**On the biaxial strain in the (001) plane needed for a given mean nearest-neighbour distance in Al2GaN3 (Immm)**

Which biaxial strain in the (001) plane gives Al2GaN3 (Immm) a mean nearest-neighbour distance of 2.0540 Å, within 0.0020 Å, is determined here by calculations with PBE in VASP 6.6.1. Runs could be performed at -2, -1, 0, +1 and +2 % and at no other settings.

To begin with, a run at 0 % gives 2.0428 Å.
Here the value was too low, and stretching a crystal usually moves its atoms apart. The next setting chosen on that basis was +2 %, giving 2.0639 Å.
A straight line through the last two runs reaches the target at about +1.1 %. The nearest available setting is +1 %, which gives 2.0535 Å.
So +1 % is the answer, with a value of 2.0535 Å, found after three runs.